The aim is to find the strain along [100] under uniaxial stress at which the mean nearest-neighbour distance of Si2GeSn (Cm) reaches 2.454 Å, within 0.001 Å. Calculations with GFN1-xTB in tblite answer this. Runs were possible only at the settings -3.6, -2.4, -1.2 and 0 %.

Run one is at 0 %, with a result of 2.456 Å. The result so far is too high. It is known that stretching a crystal usually moves its atoms apart. The next run therefore uses −2.4 %. It gives 2.443 Å.

Since the target falls between the values at −2.4 % and 0 %, we run at −1.2 %. This gives 2.451 Å. The settings −1.2 % and 0 % are neighbours, and their results bracket the target of 2.454 Å. Both results miss the tolerance. The closest result, 2.456 Å, comes from 0 %. Interpolating linearly between the two gives an estimate of about −0.5 %.